To find a crystal with a maximum atomic spin moment of 3.498 μB, within 0.100 μB, among 9 crystals with the Heusler structure, the candidates are calculated successively with PBE in CP2K. The geometries were not optimised in this step, having previously been relaxed with PBEsol. The table below lists the density of states near the Fermi level of each candidate, taken from earlier calculations.

\begin{tabular}{lr}
\hline
candidate & DOS within 0.2 eV of the Fermi level (states/eV per atom) \\
\hline
MnCo2Si & 0.293 \\
Co2NiSi & 1.121 \\
MnRu2Ge & 0.604 \\
TaMn2Al & 0.733 \\
MnPd2Ge & 0.471 \\
VFeRu2 & 0.792 \\
MnPd2Sb & 0.405 \\
TaRuGe2 & 1.620 \\
MnNi2Si & 0.646 \\
\hline
\end{tabular}

The choice is guided by a trend in earlier results for crystals with the Heusler structure: those with a higher density of states near the Fermi level mostly show a smaller maximum atomic spin moment.

For VFeRu2, the first candidate, the calculation yields 3.043 μB. To raise the result, the search moves to a lower density of states near the Fermi level, selecting MnNi2Si (0.646 states/eV per atom). The value obtained is 3.558 μB. Accordingly, this is the crystal that was looked for, and no further candidates need be examined.